The question is which of 9 crystals that contain sulfur reaches a band gap of 1.02 eV, give or take 0.03 eV. Each candidate gets its own G0W0@PBEsol calculation in VASP 6.6.1. All structures had already been relaxed with rev-vdW-DF2 before these calculations. The table below gives the mean atomic mass for all candidates, known in advance.

```json
[
  {"candidate": "WMo3S8 (Pmm2)", "mean atomic mass (u)": 60.68},
  {"candidate": "Ge3SnS4 (Pm)", "mean atomic mass (u)": 58.10},
  {"candidate": "W2Mo2Te7S (Pm)", "mean atomic mass (u)": 123.74},
  {"candidate": "Sn4Te2SeS (Pm)", "mean atomic mass (u)": 105.13},
  {"candidate": "SnS (Pnma)", "mean atomic mass (u)": 75.38},
  {"candidate": "CrWSe2S2 (P3m1)", "mean atomic mass (u)": 76.32},
  {"candidate": "PtSnS4 (P3m1)", "mean atomic mass (u)": 73.67},
  {"candidate": "GeSnSeS (Pm)", "mean atomic mass (u)": 75.59},
  {"candidate": "Ge4Te2SeS (Pm)", "mean atomic mass (u)": 82.09}
]
```

So to pick the next candidate, we lean on what earlier results show for crystals that contain sulfur: those with a higher mean atomic mass mostly have a smaller band gap.

We begin with SnS and get a band gap of 1.07 eV. Since the result is above the target, we pick CrWSe2S2 with its higher mean atomic mass of 76.32 u. That gives 0.78 eV. Since the result is below the target, we pick GeSnSeS with its lower mean atomic mass of 75.59 u. That gives 0.84 eV. So here's where we ended up after three runs. Going by the results and the rule we searched with, the crystal we want should have a mean atomic mass between 75.38 u and 75.59 u. None of the candidates we haven't tried falls in that window, though. The closest we got was SnS, at 1.07 eV.